Selecting one of the crystals of space group P6/mmm by its density

With PBE in the unnamed code, 11 crystals of space group P6/mmm are calculated one at a time until a density within 0.300 g/cm³ of 6.829 g/cm³ is found. Already available for all candidates is the mean atomic mass, tabulated below.

| candidate | mean atomic mass (u) |
|---|---|
| NaCa2 | 34 |
| CsBe2Se4 | 67 |
| Si5Se | 37 |
| MgS5 | 31 |
| Nb2SiN | 57 |
| Ga2BSb3 | 86 |
| Ta2H3 | 73 |
| ZrAl3B3N | 27 |
| Hf4C | 145 |
| Mg2Be | 19 |
| Sr2HfF3 | 68 |

For crystals of space group P6/mmm, previous results show that the density is mostly higher where the mean atomic mass is higher. The next candidate is chosen with this in mind.

Candidate 1: NaCa2. Result: 1.362 g/cm³. The result falls short of the target. The next candidate therefore has a higher mean atomic mass: Ga2BSb3 (86 u), which gives 3.814 g/cm³. Below target. Next: Hf4C, higher mean atomic mass (145 u). Result: 9.366 g/cm³. Search concluded without a match. On the results so far and the selection rule, the sought crystal should have a mean atomic mass between 86 u and 145 u, yet none of the remaining candidates falls within that interval. The closest value obtained was that of Hf4C, at 9.366 g/cm³.